Among 9 crystals of space group R3, which one reaches a density of 2.44 g/cm³, within 0.20 g/cm³? Candidates are calculated one by one with LDA in CP2K 2026.2. The table lists the known mean atomic mass for each candidate.

```json
[
  {"candidate": "AlGa3O6", "mean atomic mass (u)": 33.2},
  {"candidate": "Si13C", "mean atomic mass (u)": 26.9},
  {"candidate": "Ag2BiAsO6", "mean atomic mass (u)": 59.6},
  {"candidate": "Si13Sn", "mean atomic mass (u)": 34.6},
  {"candidate": "MgTi2GeO6", "mean atomic mass (u)": 28.9},
  {"candidate": "ScAl2GaO6", "mean atomic mass (u)": 26.5},
  {"candidate": "LaAlGa2O6", "mean atomic mass (u)": 40.1},
  {"candidate": "Si5Ge2SnC4", "mean atomic mass (u)": 37.7},
  {"candidate": "Co3MoSi3Ge", "mean atomic mass (u)": 53.7}
]
```

Going by earlier results for crystals of space group R3, those with a higher mean atomic mass mostly have a higher density. This guides which one to try.

First up is AlGa3O6, which gives 5.97 g/cm³. Since the result is above the target, I picked Si13C, with a lower mean atomic mass of 26.9 u, and got 2.51 g/cm³. With that, the search is over, since this crystal meets the target within tolerance.